A search over the biaxial strain in the (111) plane for a wanted in-plane stress of NiSi2 (fluorite)

The question here is which biaxial strain in the (111) plane gives NiSi2 (fluorite) an in-plane stress of 2.293 GPa, to within 0.500 GPa. Calculations with PBE, run in SIESTA, are used to answer it. We can perform runs at -2, -1, +1 and +2 %, but at no other settings.

Run 1 is made at -1 %. It gives -2.466 GPa. Because more stretching needs more tensile stress, a result that is too low tells us which side to search next. The protocol takes +1 % and obtains 2.219 GPa. The result lies close enough to the target of 2.293 GPa, and the search stops after two runs.